**The strain along [0001] under uniaxial stress at which KNbS3 (R3m) reaches a given uniaxial stress**

To find the strain along [0001] under uniaxial stress at which KNbS3 (R3m) has a uniaxial stress of 0.342 GPa (within 0.080 GPa), calculations were run with PBE using GPAW. Within this data set, results can only be looked up at -1.5, -0.75, +0.75 and +1.5 %.

The search starts at −1.5 %, where the result is −0.811 GPa. So far the value is too low. It is known that more stretching needs more tensile stress. This points to −0.75 % as the next setting, and the run there gives −0.400 GPa. From a straight line through the last two points, the target lies at about +0.60 %. The run at +0.75 %, which is closest to that, gives 0.386 GPa. That lies close enough to the target of 0.342 GPa, so no further runs are needed.